The strain along [100] under uniaxial stress that gives InAgTeS (I2_12_12_1) a chosen uniaxial stress

The aim is to find the strain along [100] under uniaxial stress at which the uniaxial stress of InAgTeS (I2_12_12_1) reaches 0.375 GPa, within 0.030 GPa. Calculations with PET-MAD-S 1.6+D3(BJ) in UPET answer this. Only the settings -2, -1, +1 and +2 % were available for the runs.

The first run, at -2 %, gives -0.303 GPa. The value obtained so far is too low. Since more stretching needs more tensile stress, the search moves to +1 %. This run gives 0.173 GPa.

The last two runs suggest, on a straight line, a setting of about +2.3 %. The closest available choice is +2 %, which gives 0.360 GPa. The tolerance is met, and the search stops after three runs.